The search described below seeks the biaxial strain in its plane at which ZrHfSeS3O2 (single layer) has a minimum direct gap of 2.21 eV, within 0.04 eV, with every run done with GLLB-SC in GPAW. The calculations start from structures that had already been relaxed with PBE. Runs are available at -2, -1, 0, +1 and +2 % and at no other settings, which means the setting in question can only be one of these.

A first calculation at 0 % yields 2.50 eV. This is too high, and since one run alone does not show which way to go, a second run is made at -1 %, giving 2.30 eV.

The change went the right way but fell short, and a run further along, at -2 %, yields 2.09 eV. The settings -2 % and -1 % sit next to each other and their results enclose 2.21 eV, but both fall outside the tolerance. Of the two, -1 % comes closest, at 2.30 eV. A straight line drawn between the results meets the target at roughly -1.4 %.

The table below lists every run described above, in the order in which it was carried out.

```
strain (%)  minimum direct gap (eV)
0                              2.50
-1                             2.30
-2                             2.09
```